The question for this part of the work was which of 12 crystals of space group P3m1 reaches a bulk modulus of 171.69 GPa, within 9.00 GPa. We answered it with PBEsol calculations in the unnamed plane-wave code, one candidate after another. Earlier calculations have already given the mean nearest-neighbour distance for every candidate, and these values are collected in the following table.

| candidate | mean nearest-neighbour distance (Å) |
|---|---|
| Ti3VAl2N2 | 2.2184 |
| K2GeSnSb2 | 3.0396 |
| TiNbCN | 2.1881 |
| CaZnO2 | 2.0356 |
| Cd2TeSe | 2.6795 |
| Ta2NbVC2 | 2.1303 |
| Al2GaB3N6 | 1.6588 |
| GaIn3N4 | 2.0722 |
| MgCdSeS | 2.4967 |
| Zn2CdO3 | 1.9912 |
| MgHgTe2 | 2.7988 |
| GaIn3As4 | 2.5657 |

The selection was guided by the trend seen earlier for crystals of space group P3m1, in which a larger mean nearest-neighbour distance mostly comes with a lower bulk modulus.

The search opened with Ta2NbVC2, which gave 250.48 GPa.

That was higher than wanted, so the search continued with GaIn3As4, which has a larger mean nearest-neighbour distance at 2.5657 Å. Its result was 57.59 GPa.

Following a straight line through the previous two results, we looked for a mean nearest-neighbour distance near 2.3081 Å. The best match left was Ti3VAl2N2, with 2.2184 Å, and it gave 171.15 GPa.

That matches the target of 171.69 GPa, and the search was complete.